We determine the thickness of a film with (10-10) faces at which the minimum direct gap of AlN (wurtzite) reaches 3.10 eV within 0.01 eV, using LDA calculations in CP2K. Calculations are available only at the following settings: 8.1, 10.8, 13.5 and 16.2 Å.

The first run, at 10.8 Å, gives 2.97 eV. Too low. To determine the trend, a second run is made at 13.5 Å, yielding 3.05 eV. Since the previous step was too small, the next setting is 16.2 Å, with 3.10 eV. With this result inside the tolerance, the search concludes after three runs.